**Exercise: adjusting the biaxial strain in the (001) plane to set the volume per atom of Si (I4_1/amd)**

The task is to find the biaxial strain in the (001) plane at which Si (I4_1/amd) has a volume per atom of 15.519 Å³, within 0.030 Å³. The calculations are carried out with PBEsol in CP2K. Calculations are possible at -1, 0, +1 and +2 %, but not at any setting in between.

Starting at 0 %, we obtain 15.139 Å³. At this stage the value is too low. We know that stretching a crystal usually gives it more volume, so we move to +2 % and obtain 15.499 Å³. That is within the tolerance, so the search finishes after two runs.